For 12 crystals that contain hafnium, the product of resistivity and mean free path is not yet known. The crystal that reaches 11.37 ×10⁻¹⁶ Ω m², within 0.50 ×10⁻¹⁶ Ω m², is located by calculating the candidates successively with PBEsol in the unnamed code.

The table below gives, for each candidate, the volume per atom obtained in earlier calculations.

| candidate | structure | volume per atom (Å³) |
|---|---|---|
| HfNbCN | P4/mmm | 11.239 |
| HfGeN2 | P-6m2 | 12.257 |
| Zr2HfCN2 | P3m1 | 11.976 |
| HfNbC2 | R-3m | 11.566 |
| HfTiWC3 | P3m1 | 10.716 |
| HfTa2CN2 | P3m1 | 10.970 |
| HfTiAsC | P3m1 | 14.394 |
| HfNi2Si2 | I4/mmm | 13.237 |
| ZrHfAsC | P4/mmm | 16.125 |
| Hf2TiCN2 | P3m1 | 11.012 |
| HfMoPC | P3m1 | 13.422 |
| Hf2InC | R-3m | 17.194 |

The selection is guided by a trend found earlier for crystals that contain hafnium: those with a larger volume per atom tend to have a larger product of resistivity and mean free path.

The first calculation concerns Hf2InC, and the result is 19.83 ×10⁻¹⁶ Ω m². Since the value is too high, HfTiAsC is calculated next, its volume per atom (14.394 Å³) being smaller. The result is 11.13 ×10⁻¹⁶ Ω m². Since this result is within the tolerance, the crystal in question is the one looked for.